Screening crystals of the CdI2 type by bulk modulus

Calculations with rev-vdW-DF2 in VASP are used to find which of 11 crystals of the CdI2 type has a bulk modulus of 74.0 GPa, within 0.7 GPa. They are made for one candidate at a time.

The following table gives, for each candidate, the volume per atom obtained in earlier calculations.

```
candidate,volume per atom (Å³)
TiS2,18.7
MgCl2,22.1
FeBr2,24.2
HfS2,22.0
HfSe2,24.8
MnBr2,26.4
HfTe2,29.8
CoI2,26.7
GeSe2,23.0
NiBr2,23.2
PdO2,11.4
```

For crystals of the CdI2 type, previous results indicate that the volume per atom and the bulk modulus tend to move in opposite directions, those with a larger volume per atom mostly having a lower bulk modulus. We use this to pick candidates.

The first candidate is TiS2, whose bulk modulus comes out as 41.2 GPa. Since the value is too low, the next candidate is PdO2, with a smaller volume per atom of 11.4 Å³. Its result is 73.6 GPa. Since the result is within the tolerance, the search has found its crystal.